## Density of GaIn2P3 (Cm) as a function of biaxial strain in the (001) plane, and where it meets the target

The task was to find, by calculation with PET-OMAD-S in UPET, the biaxial strain in the (001) plane at which GaIn2P3 (Cm) has a density of 4.638 g/cm³ within 0.005 g/cm³. Keep in mind that we can run it at -1.5, -1, -0.5 and 0 %, and at no other setting.

I started at 0 %, which gave 4.606 g/cm³. Up to now the value is too low. It is known that stretching a crystal usually lowers its density. Following that, the search moves on to −0.5 %, where the result is 4.639 g/cm³. This result is close enough to 4.638 g/cm³, so no further runs are needed. The search took two runs in total.